### Screening crystals with the cubic Laves structure by elastic constant C11

Among 15 crystals with the cubic Laves structure, the aim is to find one with an elastic constant C11 of 87.04 GPa, within 8.00 GPa, by calculating the elastic constant C11 with PET-OMat-S in UPET for one candidate after another.

Earlier calculations provide the volume per atom for every candidate, as collected in the following table.

| candidate | volume per atom (Å³) |
|---|---|
| ThRu2 | 18.837 |
| KBi2 | 36.818 |
| In2Pb | 29.545 |
| RbBi2 | 38.008 |
| TaNb2 | 18.899 |
| Cu2Ag | 13.962 |
| HfCo2 | 13.459 |
| ThMg2 | 26.061 |
| TaZn2 | 14.974 |
| HfZn2 | 16.523 |
| CaAl2 | 21.471 |
| NaBi2 | 34.662 |
| Au2Bi | 21.970 |
| CsBi2 | 39.628 |
| CaGa2 | 21.265 |

Earlier results for crystals with the cubic Laves structure show that those with a larger volume per atom mostly have a lower elastic constant C11, which guides the choice among these candidates.

The search starts with TaZn2, which gives 278.34 GPa. With the result above the target, KBi2 is chosen for its larger volume per atom of 36.818 Å³. It gives 42.27 GPa. By a linear estimate from the last two results, the target corresponds to a volume per atom of about 32.675 Å³. The closest remaining candidate, NaBi2 at 34.662 Å³, gives 33.45 GPa. For NaBi2, the result moved away from the target, against the rule of thumb, so the volume per atom is evidently not all that counts. The search goes on. With the result below the target, In2Pb is chosen for its smaller volume per atom of 29.545 Å³. It gives 39.45 GPa. Too low a result calls for a smaller volume per atom, and ThMg2, with 26.061 Å³, gives 86.43 GPa. The crystal thus meets the target within the tolerance, and the search ended.